The question addressed here is at which share of K replaced by Cs the volume per atom of KCl (rock salt) comes to 42.75 Å³, allowing a deviation of 0.50 Å³. Calculations with PBE, run in Quantum ESPRESSO, are used to answer it. The settings available for runs are 0, 25, 50, 75 and 100 %, and each run uses exactly one of them.

Starting at 100 %, the value obtained is 44.14 Å³. The search began at one end of the settings, where the result turned out too high. Only one direction was left open after that, and the following run, at 75 %, gave 41.71 Å³. No setting met the tolerance. 75 % and 100 % are neighbouring settings whose results lie on either side of the target of 42.75 Å³, but neither comes close enough. The closer of the two is 75 %, with 41.71 Å³, and a straight line between the two results reaches the target at about 86 %.